A search among crystals that contain ruthenium for a chosen Debye temperature

Which of 13 crystals that contain ruthenium has a Debye temperature of 430 K, within 7 K? To find out, I calculated the Debye temperature of the candidates one at a time with PET-OMAD-S in UPET.

Earlier calculations provide the volume per atom for all of the candidates, which I list here.

| candidate | volume per atom (Å³) |
|---|---|
| Ti2RuMo (P4/mmm) | 14.7 |
| Al4RuOs (Cmmm) | 13.7 |
| Ti2BeRu (P4/mmm) | 13.5 |
| Al4CoRu3 (Im-3m) | 12.7 |
| Ti2NbRu3 (P4/mmm) | 14.5 |
| Ti2TaNbRu4 (P4/mmm) | 14.8 |
| Ti5Ru4W (P4/mmm) | 14.4 |
| Sc3ZrRu4 (Im-3m) | 16.0 |
| Al6CuRu2 (C2/m) | 13.8 |
| AlGaRu2 (Heusler) | 13.2 |
| CoRuSi2 (P4/mmm) | 11.4 |
| Ru4Si3Pb (R3) | 14.4 |
| In2Ru (Fddd) | 18.0 |

Among crystals that contain ruthenium, a larger volume per atom has mostly gone together with a lower Debye temperature in earlier results, and this guided the search. Starting with Al4CoRu3, I obtained a Debye temperature of 535 K. That is too high, so I took a crystal with a larger volume per atom next: Ti2TaNbRu4, with a volume per atom of 14.8 Å³. It gave 355 K. The last two results, taken on a straight line, point to a volume per atom of about 13.9 Å³. With 13.8 Å³, Al6CuRu2 comes nearest of the remaining candidates, and its result was 431 K. The search can stop here, as this crystal matches the target value, 430 K.